Which share of Ni replaced by Zn gives TiNi4SiO8 (F-43m) a volume per atom of 10.17 Å³, within 0.03 Å³? This is determined with PBEsol in the unnamed plane-wave code. The settings open to calculation are 0, 25, 50, 75 and 100 %, and no others.

Starting at 25 % gives 9.78 Å³. This is too low, and one run does not show which way to go. A second run at 50 % gives 9.91 Å³. By a straight line through the last two runs, the target lies near 100 %. At 100 %, the nearest available setting, the result is 10.18 Å³. That is close enough to the target, so the search stops here.